The question was what biaxial strain in the (0001) plane brings the band gap of Al2Se3 (R3) to 0.686 eV, give or take 0.010 eV. I searched for the answer with WC in GPAW. All structures had been relaxed with r2SCAN first, and I used them as they were. Of all the settings, only 0, +0.75, +1.5 and +2.25 % are open to me for runs.

My first run, at 0 %, gave 0.930 eV. The value from my first run was too high, and that run had used the last setting available in that direction. That left one side only, so I tried +0.75 % and got 0.848 eV. A straight line through the last two runs reaches the target at about +2.23 %. The nearest setting I could use was +2.25 %, and it gave 0.686 eV. This is close enough to 0.686 eV, and the search ended with that run.